The maximum atomic spin moment of Co3Sn2 (R-3m) is to be brought to 1.537 μB, within 0.005 μB. The required biaxial strain in the (0001) plane is found by runs with r2SCAN, done in VASP. Relaxation of the structures was done beforehand, with PBEsol. The runs are limited to 0, +1.5, +3 and +4.5 %.

The first run is made at +4.5 %. It gives 1.548 μB. Too high a value was returned by the first run. That run had been made at an extreme setting. For this reason the remaining candidates all lie on one side, and +1.5 % is taken next. The result is 1.478 μB. The target lies between the results at +1.5 % and +4.5 %. So +3 % is tried next, between them. It gives 1.521 μB. No setting meets the tolerance. The target of 1.537 μB lies between the results of +3 % and +4.5 %, which are neighbours among the available settings. Neither result is close enough. The nearest is obtained with +4.5 %, at 1.548 μB. A straight line between the two results reaches the target at about +3.9 %.